Calculations with PBE+D3(BJ) in VASP are used to find the biaxial strain in the (0001) plane for which Sb2Te3 (R-3m) attains a volume per atom of 30.576 Å³, to within 0.090 Å³. The settings considered here are restricted to -3, -1.5, 0, +1.5 and +3 %.

At 0 %, a value of 31.450 Å³ is obtained. It is known that stretching a crystal usually gives it more volume. With the current value too high, the calculation was therefore repeated at −1.5 %, which yielded 31.006 Å³. From a straight line through the two most recent results, the target is expected at about −3.0 %. The run is made at −3 %, the nearest available setting, and gives 30.544 Å³. The result is therefore sufficiently close to the target of 30.576 Å³, and no further runs were needed.